Selecting a crystal from crystals that contain indium by its effective electron mass

Goal: one of 9 crystals that contain indium with an effective electron mass of 0.5 mₑ, within 0.1 mₑ. Candidates are calculated singly with PBE in CP2K. I list below the known band gap of the candidates, as obtained in earlier calculations.

| candidate | structure | band gap (eV) |
|---|---|---|
| Al3GaIn2Sb6 | C2 | 0.308 |
| NbInO4 | Cmc2_1 | 2.385 |
| Ga5InN6 | Pm | 0.893 |
| LiInS2 | Pmmm | 0.352 |
| AlGa4InN6 | Cm | 1.519 |
| ScAlInN3 | Cc | 2.320 |
| Al2GaInAs3P | Pm | 0.805 |
| LuInO3 | R32 | 2.161 |
| YScAlInN4 | Pmm2 | 1.396 |

In earlier results for crystals that contain indium, the effective electron mass was mostly larger when the band gap was larger. This guides the search.

First I calculate NbInO4 and get 0.7 mₑ. Above the target. A crystal with a smaller band gap comes next, AlGa4InN6 with 1.519 eV, giving 0.2 mₑ. The straight line through the last two results crosses the target at a band gap near 2.039 eV. The nearest candidate still open is LuInO3, with 2.161 eV, and its result is 0.3 mₑ. Below the target. A crystal with a larger band gap comes next, ScAlInN3 with 2.320 eV, giving 0.4 mₑ. With this crystal the search is complete after four runs.